For H3C5 (P2_1/c), we look for the pressure at which the band gap equals 2.07 eV to within 0.02 eV. Each run uses rVV10 in VASP 6.6.1. Calculations can be done at 0, 2, 4 and 6 GPa only, which sets the resolution of the answer.

At 0 GPa, the first result is 2.35 eV. Run one was made at the edge of the available settings. Its value was too high, which leaves settings on one side only. Setting 2 GPa comes next and gives 2.20 eV.

Drawing a straight line through the last two points gives about 3.7 GPa. The nearest setting we can use, 4 GPa, yields 2.08 eV. That meets the target of 2.07 eV within the tolerance. The search ends after three runs.